For BP (zinc blende), the biaxial strain in the (111) plane is sought at which the phonon-limited hole mobility at 300 K in the strained plane equals 2032.5 cm²/(V s) within 60.0 cm²/(V s). All runs use r2SCAN in VASP 6.6.1. Mobilities combine HSE06 bands (VASP) with GGA electron–phonon couplings (Quantum ESPRESSO). Runs exist for -3.6, -2.4, -1.2 and 0 % only.

At −2.4 %, the starting point, the result is 2210.0 cm²/(V s).

Since one run cannot show the direction, a second is made at −1.2 % after this high value. It returns 2054.2 cm²/(V s). With that, the result lies within the tolerance, and the search stops after two runs.